To find which of 12 crystals that contain ruthenium reaches a density of states near the Fermi level of 0.553 states/eV per atom to within 0.030 states/eV per atom, candidates were calculated in turn using PW91 as implemented in SIESTA 5.4.2. All calculations start from geometries that had been relaxed with PBE. The table below gives the known mean atomic mass of every candidate.

| candidate | mean atomic mass (u) |
|---|---|
| Sr2NbRuO6 (P4/mmm) | 46.52 |
| NiRu (R-3m) | 79.88 |
| RuMoN2 (P6_3/mmc) | 56.26 |
| NbRuPb2O6 (P4/mmm) | 70.44 |
| RuSi (CsCl type) | 64.58 |
| Fe2Ni3Pd2Ru (Pmm2) | 75.21 |
| TiNb3Ru5Mo (Pm) | 92.79 |
| NiRuSi4 (P4/mmm) | 45.35 |
| Co3RuSi3Ge (R3) | 54.34 |
| Co5Ru3 (P-6m2) | 74.73 |
| NiCu2Ru (R3m) | 71.71 |
| SrRuO3 (cubic perovskite) | 47.34 |

Among crystals that contain ruthenium, a higher mean atomic mass has in earlier results mostly gone with a higher density of states near the Fermi level, which served as a guide in choosing the next candidate.

The search begins with RuMoN2, which gives 0.760 states/eV per atom. Since the value exceeds the target, the next candidate is SrRuO3, whose mean atomic mass is lower at 47.34 u. Its result is 0.448 states/eV per atom. The result lies below the target, and the search moves to a higher mean atomic mass. For Co3RuSi3Ge (54.34 u) the calculation yields 0.570 states/eV per atom. This crystal is therefore the one that was sought, and the search ended there.